## Searching among crystals that contain vanadium for a given formation energy

This section searches 9 crystals that contain vanadium for a formation energy of -0.839 eV/atom, with a tolerance of 0.100 eV/atom. The formation energy is calculated for each candidate in turn, with TM in VASP 6.6.1.

For each candidate, the mean nearest-neighbour distance is already known from earlier calculations:

```
candidate        mean nearest-neighbour distance (Å)
VPt (Pmma)                                      2.66
V2In (I4/mmm)                                   2.63
MgV2ZnO6 (Amm2)                                 1.83
MgVO3 (Cmcm)                                    1.83
TaV2N3 (R32)                                    2.11
Ta2VN3 (R32)                                    2.17
TaVSi (P4/nmm)                                  2.49
Sr2VO4 (I4/mmm)                                 2.10
Ca2VO4 (I4/mmm)                                 2.02
```

Among crystals that contain vanadium, a larger mean nearest-neighbour distance has mostly gone with a higher formation energy in earlier results, and the search uses this as a guide.

1. For the first candidate, MgV2ZnO6, the result is -2.288 eV/atom.
2. To bring the value up, a crystal with a larger mean nearest-neighbour distance is chosen: TaV2N3, at 2.11 Å. It gives -1.263 eV/atom.
3. A straight line through the last two results puts the target at a mean nearest-neighbour distance of about 2.23 Å. Among the crystals left, Ta2VN3 comes nearest, at 2.17 Å, and gives -1.253 eV/atom.
4. The result is below the target. The next candidate, TaVSi, has a larger mean nearest-neighbour distance of 2.49 Å and gives -0.267 eV/atom.

The search ended without a match. Judging by the results so far and the rule that guided the search, the wanted crystal should have a mean nearest-neighbour distance between 2.17 Å and 2.49 Å, but none of the untried candidates falls in that range. The closest result was that of Ta2VN3, at -1.253 eV/atom.